Calculations with PBEsol in VASP 6.6.1 are used to determine the pressure at which SrRuO3 (Cmcm) has a volume per atom of 10.764 Å³, to within 0.050 Å³. Calculations are available only at the following settings: 0, 5, 10 and 20 GPa.

The search opens with a run at 0 GPa, which gives 11.877 Å³. The current value is too high, and the physics offers a clear guide here: pressure lowers the volume per atom. Following this, the search turns to 10 GPa, where the value is 11.263 Å³. The last two runs, joined by a straight line, point to roughly 18.1 GPa. At 20 GPa, the closest setting available, the value is 10.779 Å³. This meets the target of 10.764 Å³ within the tolerance, which concludes the search after three runs.